Finding the strain along [110] under uniaxial stress that gives ZnCu2SiTe4 (I-42m) a desired transverse strain

Here the question is at which strain along [110] under uniaxial stress the transverse strain of ZnCu2SiTe4 (I-42m) comes to 0.947 % (within 0.090 %). Calculations with PBEsol in Quantum ESPRESSO provide the answer. Runs are available at -3, -1.5, +1.5 and +3 % and at no other settings.

Beginning at +3 %, we find -0.925 %. The value so far is too low. Since a crystal that is stretched in one direction usually shrinks across it, the next run moved to +1.5 %, which gave -0.459 %. A straight line through the last two runs reaches the target at about -3.0 %. The nearest available setting is -3 %, which gives 0.925 %. That result lies within the tolerance, and no further runs were needed. The search took three runs in total.

The runs are gathered below, in the same order in which they were performed.

```json
[
  {"strain (%)": 3, "transverse strain (%)": -0.925},
  {"strain (%)": 1.5, "transverse strain (%)": -0.459},
  {"strain (%)": -3, "transverse strain (%)": 0.925}
]
```